We ask at which biaxial strain in the (010) plane the net spin moment per atom of FeCo2NiB2 (Cm) reaches 0.694 μB, within 0.005 μB. PBEsol calculations in SIESTA answer this. Calculations are available only at -2, -1, 0, +1 and +2 %.

The first run, at 0 %, gives 0.630 μB. Too low so far. With one run, the way is unclear. We test +1 %, which gives 0.659 μB. The last two runs suggest, by a straight line, about +2.2 %. The closest setting we can use is +2 %. It yields 0.696 μB. The tolerance is met, and the search ends here.